## Screening of crystals that contain hydrogen for a chosen value of the band gap

The aim is to find, among 12 crystals that contain hydrogen, one with a band gap of 4.9 eV to within 0.2 eV. I compute the band gap for one candidate at a time using LDA in CP2K. For the crystal structures, I relied on a prior relaxation performed with r2SCAN.

I use the known mean atomic mass of the candidates, given below, to guide the search.

| candidate | structure | mean atomic mass (u) |
|---|---|---|
| KHF2 | I4/mcm | 20 |
| ScH3C3O6 | R3m | 14 |
| AlHO2 | Pa-3 | 15 |
| Na2PHO4 | P2_1 | 18 |
| MnH4BrClO2 | Cm | 23 |
| MnH4Br2O2 | C2/m | 28 |
| Zr2HF | P-4m2 | 51 |
| CdHClO | P6_3mc | 41 |
| ZrH | P4_2/mmc | 46 |
| Zr4H3F | I-42m | 48 |
| FeHO2 | Cmcm | 22 |
| MgB2H8 | P4_2nm | 5 |

Among crystals that contain hydrogen, a higher mean atomic mass has mostly gone with a smaller band gap in earlier results, and I rely on this to choose among the candidates.

I start with ZrH, whose band gap comes out as 0.0 eV. The value lies below the target, so I select AlHO2, with a lower mean atomic mass of 15 u. I find 5.5 eV. The last two results, joined by a straight line, place the target at a mean atomic mass of roughly 18 u. I take Na2PHO4, whose mean atomic mass of 18 u is closest, and obtain 4.8 eV. This crystal matches the target of 4.9 eV within the tolerance, so it is the one I was looking for. The search took three runs.